For Zn5Te2Se2S (Imm2), we look for the strain along [100] under uniaxial stress that brings the band gap to 1.38 eV, allowing a tolerance of 0.01 eV. Each run is a calculation with SCAN in VASP. For the structures themselves we relied on a previous relaxation with r2SCAN. We should keep in mind that runs can only be made at the following settings: -2.4, -1.6, -0.8 and 0 %.

Starting at 0 %, we find 1.42 eV. With the first run at one end of the range and its value too high, there is only one direction left to search. −1.6 % comes next and yields 1.34 eV.

A straight line through the last two runs reaches the target at about −0.80 %. The nearest available setting is −0.8 %, and it gives 1.38 eV. That lies within the tolerance of the target, so the search ends here.